At what thickness of a film with (10-11) faces is the mean nearest-neighbour distance of VB2 (P6/mmm) 1.8712 Å, to within 0.0020 Å? We find out with r2SCAN calculations in the unnamed code. Runs are possible only at 3.9, 7.8, 11.7 and 15.6 Å.

We start at 15.6 Å and get 1.8893 Å. The first run sits at an end of the available range, and its value is too high. This leaves settings on one side only. The next run uses 7.8 Å and gives 1.8705 Å. That is within the tolerance. The search ends after two runs.